Using VASP with PBEsol, we search for the biaxial strain in its plane giving NbSeS (single layer) a minimum optical phonon frequency of 153 cm⁻¹, within 1 cm⁻¹. Any run has to use one of 0, +1, +2 and +3 %.

At 0 %, the first result is 160 cm⁻¹. Because the first run already sat at one end of the range and came out too high, the search can only move to one side. With +2 %, the result is 153 cm⁻¹. That is close enough to the target of 153 cm⁻¹, and the search stops here.